Task: among 11 films with (110) faces, find one with an ionisation energy of 5.10 eV (tolerance 0.10 eV). Method: PBE, in VASP, one candidate per run. Before these calculations, the structures had been relaxed with PBEsol. The band gap of each candidate is known from earlier calculations:

\begin{tabular}{lrrr}
\hline
candidate & crystal structure & film & band gap (eV) \\
\hline
C(110) & diamond & 20.1 Å, H-capped & 1.96 \\
AlSb(110) & zinc blende & 8.7 Å & 0.69 \\
ScAlIn2N4(110) & – & 9 Å, Al at the surface & 0.22 \\
ZnS(110) & zinc blende & 13.3 Å & 2.42 \\
GaN(110) & zinc blende & 8.0 Å & 1.55 \\
ZnF2(110) & rutile & 13.3 Å & 3.06 \\
HfSiO4(110) & I4\_1/amd & 9.3 Å & 4.51 \\
CsCl(110) & rock salt & 14.6 Å & 4.32 \\
SrTe(110) & rock salt & 9.4 Å & 1.69 \\
SiC(110) & zinc blende & 9.2 Å, H-capped & 2.02 \\
InAs(110) & zinc blende & 4.3 Å & 1.54 \\
\hline
\end{tabular}

Trend for films with (110) faces from earlier results: larger band gap, mostly higher ionisation energy. The candidates are chosen accordingly. Run 1, ZnS(110): 6.01 eV. Too high. Next candidate, smaller in band gap: SrTe(110) (1.69 eV), with 4.22 eV. Linear estimate from the last two results: band gap about 2.05 eV. Closest remaining candidate: SiC(110), at 2.02 eV. Result: 5.10 eV. This meets the target of 5.10 eV, so the search ends with this crystal.